The question addressed was which of 10 lead-doped crystals would have a substitution energy of 5.862 eV with a tolerance of 0.300 eV. Calculations with PBEsol in VASP were performed on one candidate at a time.

Earlier calculations had already provided the distance to the site's neighbours for each candidate, as shown below.

| candidate | crystal structure | defect | mean distance to neighbours (Å) |
|---|---|---|---|
| TiAlNi2 | Heusler | Pb-doped, cell of 32 atoms | 2.6719 |
| Al2Ga3InN6 | Pm | Pb-doped, cell of 24 atoms | 2.2169 |
| GaInSbAs | P3m1 | Pb-doped, cell of 36 atoms | 2.8826 |
| ScAlIn2O6 | R3 | Pb-doped, cell of 40 atoms | 2.3112 |
| ThNi2Ge2 | I4/mmm | Pb-doped, +0.75% biaxial strain in the (001) plane, cell of 25 atoms | 2.6512 |
| NaSn2 | C2/m | Pb-doped, cell of 24 atoms | 3.0030 |
| GaAlN2 | R3m | Pb-doped, cell of 28 atoms | 2.2575 |
| Sc3InN4 | I4/mmm | Pb-doped, cell of 32 atoms | 2.3494 |
| Al3BAs2P2 | P3m1 | Pb-doped, cell of 32 atoms | 2.5964 |
| BN | zinc blende | Pb-doped, cell of 54 atoms | 1.9775 |

In earlier results for lead-doped crystals, crystals whose distance to the site's neighbours was larger mostly had a lower substitution energy. Candidates were chosen with this in mind.

1. The first calculation, for Pb-doped TiAlNi2, yielded 1.881 eV.
2. Being too low, the result led to the choice of Pb-doped Sc3InN4, a crystal with a smaller distance to the site's neighbours of 2.3494 Å, which yielded 2.280 eV.
3. To raise the result, a candidate with a smaller distance to the site's neighbours was selected, namely Pb-doped Al2Ga3InN6 (2.2169 Å). It gave 5.707 eV.

The crystal that met the target was Pb-doped Al2Ga3InN6, with 5.707 eV, found after three runs.